This search goes through 12 crystals of space group P3m1 to find one with a minimum direct gap of 2.0 eV, within 0.1 eV. The minimum direct gap is calculated for one candidate at a time, using HSEsol in the unnamed code. All geometries were relaxed with PBE beforehand. Known mean atomic mass of the candidates:

| candidate | mean atomic mass (u) |
|---|---|
| CdHgTeSe | 129.9 |
| Mg3Cd3Se5S | 69.8 |
| B2PN | 16.7 |
| Ca3SiSe | 45.5 |
| CdZnS2 | 60.5 |
| Zn3Cd3Se5S | 80.0 |
| Ga3InN4 | 47.5 |
| Y2AlGaN4 | 41.3 |
| Ba3SiSe | 103.8 |
| LiGaInCuO4 | 39.9 |
| Al3InN4 | 31.5 |
| Sr3SiSe | 74.0 |

Earlier results for crystals of space group P3m1 show that those with a higher mean atomic mass mostly have a smaller minimum direct gap. We use that to pick the next candidate.

We start with Zn3Cd3Se5S, which gives 1.5 eV.

To bring the value up, we choose a crystal with a lower mean atomic mass, namely CdZnS2 (60.5 u). The result is 2.2 eV.

Drawing a straight line through the last two points, the target should be near a mean atomic mass of 66.1 u. We take Mg3Cd3Se5S (69.8 u), the nearest one left, and get 1.9 eV.

This crystal meets the target of 2.0 eV within the tolerance, and the search ends.